### Search over share of Se replaced by S for a target volume per atom of SrSe (rock salt)

The aim was to find the share of Se replaced by S at which the volume per atom of SrSe (rock salt) reached 27.2 Å³, within 0.2 Å³. Each run was a PBEsol calculation in VASP. No runs were possible at settings other than 0, 25, 50, 75 and 100 %.

A first run was made at 50 %, giving 28.3 Å³. The value exceeded the target, and one run alone gave no direction. A run at 100 % followed and gave 26.7 Å³. From the last two runs, a linear estimate placed the target near 84 %. The closest setting that could be used was 75 %, where the value was 27.5 Å³. The search ended without a match. Settings 75 % and 100 % are neighbours, and their results bracketed 27.2 Å³, yet both fell outside the tolerance. 75 % came closest at 27.5 Å³, and linear interpolation placed the target near 84 %.